This search determined the biaxial strain in the (001) plane at which the minimum direct gap of Al4B3P7 (Cm) equalled 0.99 eV within 0.01 eV, using PBE+D3 in CP2K 2026.2. The geometries used here came from an earlier relaxation with PBE. The runs were restricted to the following settings: -0.5, 0, +0.5 and +1 %.

The search began at 0 %, where the calculation gave 0.94 eV. The result fell short of the target, but one run alone did not indicate the direction. A second run at -0.5 % gave 0.91 eV. The straight line through the two most recent results crossed the target near +0.83 %. At +1 %, the nearest available setting, the result was 1.07 eV. The results at 0 % and +1 % fell on either side of the target, so +0.5 %, between them, was chosen next. The result was 0.99 eV. This was within the tolerance, and the search ended.